At which share of Te replaced by Se does the formation energy of AgInTe2 (I-42d) reach -0.22 eV/atom, within 0.01 eV/atom? Calculations with PBEsol in VASP answer this. Calculations can be run at 0, 25, 50, 75 and 100 % only.

A first run at 75 % yields -0.33 eV/atom. The result lies below the target, and a single run gives no direction. The run at 50 % gives -0.28 eV/atom. A linear estimate through the last two results gives about 20 %. Nearest available is 25 %: -0.25 eV/atom. A straight line through the last two runs reaches the target at about 0 %. The nearest available setting, 0 %, gives -0.22 eV/atom. This is within the tolerance. The search is complete after four runs.